## Matching a required elastic constant C33 within a set of crystals of space group I4/mmm

Calculations with LDA in the unnamed code were run on one candidate at a time to find which of 10 crystals of space group I4/mmm had an elastic constant C33 of 143 GPa, within 10 GPa.

For each candidate, mean nearest-neighbour distance was available from earlier calculations and is shown here.

```
candidate	mean nearest-neighbour distance (Å)
AlFe7	2.3735
Hg3TeS2	2.6454
WGe2	2.6547
Sb2SeO2	2.4110
Hf4CN2	2.2099
KNaGa3	2.7619
Mg	3.0446
Mg8SiGe2Sn	2.7366
WSi2	2.5777
Zn8SiGe2Sn	2.5006
```

In earlier results for crystals of space group I4/mmm, a lower elastic constant C33 was mostly found where the mean nearest-neighbour distance was larger. This trend guided the search.

1. The search began with AlFe7, whose elastic constant C33 came out as 305 GPa.
2. To bring the value down toward the target, WSi2 was taken next for its larger mean nearest-neighbour distance of 2.5777 Å. The result was 576 GPa.
3. Against the rule of thumb, the value for WSi2 lay further from the target, so mean nearest-neighbour distance was not all that counted. More candidates followed. Since the last result exceeded the target, Mg was tried next, as its mean nearest-neighbour distance of 3.0446 Å was larger. It gave 52 GPa.
4. The value was too low. The search moved to a smaller mean nearest-neighbour distance with KNaGa3 (2.7619 Å), which gave 50 GPa.
5. With KNaGa3, the value went the wrong way despite the rule of thumb, so mean nearest-neighbour distance was not the only factor. The search was continued. Since the last result fell short of the target, Hg3TeS2 was tried next, as its mean nearest-neighbour distance of 2.6454 Å was smaller. It gave 140 GPa.

This crystal was accepted as the one sought, which ended the search.